### Crystals that contain zirconium: locating a target elastic constant C33

Which of 9 crystals that contain zirconium has an elastic constant C33 of 472.95 GPa, within 20.00 GPa? Candidates are calculated one after another with PBEsol in GPAW.

From earlier calculations, the volume per atom of every candidate is already known:

| candidate | volume per atom (Å³) |
|---|---|
| ZrSiSe (P4/nmm) | 17.93 |
| ZrO2 (rutile) | 12.63 |
| ZrTaGe2 (R-3m) | 18.62 |
| ZrO2 (P4_2/mnm) | 12.63 |
| ZrWN (P3m1) | 13.68 |
| ZrSeO (P4/nmm) | 14.55 |
| ZrTaC2 (P4/mmm) | 11.72 |
| ZrSnSe4 (I-4) | 30.11 |
| Li5Zr2 (R-3m) | 19.32 |

Earlier results for crystals that contain zirconium show that those with a larger volume per atom mostly have a lower elastic constant C33. This guides the choice among the candidates.

1. Li5Zr2 comes first. Its elastic constant C33 is 51.58 GPa.
2. The value is below the target. A candidate with a smaller volume per atom, ZrTaC2 at 11.72 Å³, gives 668.64 GPa.
3. Joining the two latest results by a straight line points to a volume per atom of roughly 14.13 Å³. ZrSeO, with 14.55 Å³, is nearest among those left and yields 236.46 GPa.
4. With the result too low, ZrO2 (rutile) is chosen for its smaller volume per atom of 12.63 Å³. It returns 462.69 GPa.

This crystal matches the target of 472.95 GPa and is the one that was looked for. The search ends after four runs.